A crystal with a target volume per atom from a set of crystals of space group R3m

Target: a volume per atom of 10.6 Å³, within 0.9 Å³, among 8 crystals of space group R3m. Each candidate is calculated in turn with MACE-MPA-0 in MACE.

The candidates, with their known mean atomic mass:

| candidate | mean atomic mass (u) |
|---|---|
| SnPbBiP | 141 |
| ZrHf4C4N | 87 |
| Ga6InAs7 | 76 |
| TaSi7C8 | 30 |
| AlGaIn2As3N | 71 |
| HfTi4Nb2N7 | 47 |
| CdHg6Te5Se2 | 151 |
| Mg4Se3O | 44 |

In crystals of space group R3m, earlier results link a higher mean atomic mass mostly to a larger volume per atom. This trend guides which candidate comes next.

The first candidate is CdHg6Te5Se2, with a volume per atom of 35.3 Å³.

Too high, so we move to a lower mean atomic mass: HfTi4Nb2N7, with 47 u, gives 10.3 Å³.

This is within tolerance of the target, 10.6 Å³, so this crystal is the one sought. The search took two runs.